### Setting the band gap of Ge2SeS (single layer) by biaxial strain in its plane

At what biaxial strain in its plane does the band gap of Ge2SeS (single layer) come to 1.113 eV, to within 0.010 eV? I looked for it with PBEsol, run in GPAW 26.7.0. At the moment the only settings I can compute are 0, +0.5, +1 and +2 %.

Starting at 0 %, I got 0.994 eV. Since the first run already used a setting at the end of the range, there was nowhere to go but back. Its value had been too low. I moved to +1 %. That run gives 1.119 eV. That is close enough to the target of 1.113 eV, and I stopped there. For exactly 1.113 eV, interpolation between the runs gives about +0.952 %.